r2SCAN calculations with the unnamed code locate the share of Mg replaced by Zn giving MgO (rock salt) a Debye temperature of 942.8 K (tolerance 20.0 K). Calculations are available only at 0, 25, 50, 75 and 100 %.

We begin at 100 % and obtain 512.5 K. The opening run at an extreme setting came out too low, which leaves settings on one side only. At 50 %, the value is 687.8 K. Moving further in the same direction, to 0 %, yields 955.7 K. This meets the target of 942.8 K within tolerance, ending the search after three runs. By interpolation, the value 942.8 K itself corresponds to about 2.4 %.

The following table collects all runs above, in order of execution.

```
share replaced (%)  elastic Debye temperature (K)
100                                         512.5
50                                          687.8
0                                           955.7
```